For PbSe (rock salt), the question is which pressure yields a lattice parameter a of 6.18 Å within 0.02 Å. Calculations with PBE, carried out in GPAW, provide the answer. No settings other than 0, 2, 4 and 6 GPa were considered in the runs.

A first calculation at 0 GPa gives a value of 6.21 Å. The current value is too high, and the physics offers a clear guide here: pressure usually shortens the lattice parameters. Following this, the search turns to 2 GPa, where the value is 6.13 Å. No available setting meets the target of 6.18 Å within the tolerance. The results for the neighbouring settings 0 GPa and 2 GPa bracket it, but both miss. Of the two, 0 GPa comes closest, giving 6.21 Å, and linear interpolation places the target at roughly 0.8 GPa.